### The longitudinal speed of sound across crystals of space group Pmm2 that contain oxygen: looking for a given value

There are 10 crystals of space group Pmm2 that contain oxygen to choose from. The target is a longitudinal speed of sound of 3.4 km/s, with a tolerance of 0.1 km/s. The candidates are calculated one after another with PET-OMat-S in UPET. Earlier calculations give the volume per atom for every candidate. We collect them in the following table.

```
candidate  volume per atom (Å³)
ZrHf2MoO8                 11.04
KLaHf2O6                  14.09
Cr2TlBiO6                 13.59
Ca2NbFeO6                 12.96
ZrNb2MoO8                 10.84
TiWO5                     13.59
NbFePb2O6                 14.53
CaTi2PbO6                 13.60
TiTaPb2O6                 13.21
VWO5                      13.34
```

The choice of candidate follows earlier results. For crystals of space group Pmm2 that contain oxygen, the longitudinal speed of sound mostly falls as the volume per atom rises. The search begins with CaTi2PbO6. Its longitudinal speed of sound is 4.7 km/s. The value lies above the target. A crystal with a larger volume per atom is therefore next. This is NbFePb2O6, at 14.53 Å³. The result is 3.4 km/s. The result lies within the tolerance. This crystal is the answer, found after two runs.